We want the biaxial strain in the (001) plane at which Na2TaNbO6 (P4/m) has a volume per atom of 12.32 Å³, within 0.04 Å³. To find it, runs are made with PBE in VASP 6.6.1. Calculations can be run only at the following settings: 0, +1, +2 and +3 %.

We begin at 0 %, which gives 12.24 Å³.

So far the result is too low. Given that stretching a crystal usually gives it more volume, the setting on the side indicated is +2 %, and it yields 12.67 Å³.

One result at 0 % and another at +2 % lie on either side of the target, so we take +1 %, which lies between them. The result is 12.45 Å³.

No available setting meets the tolerance. The neighbouring settings 0 % and +1 % give results on either side of 12.32 Å³, and the closest is 0 %, at 12.24 Å³. Interpolating linearly between them, the target would be reached at roughly +0.4 %.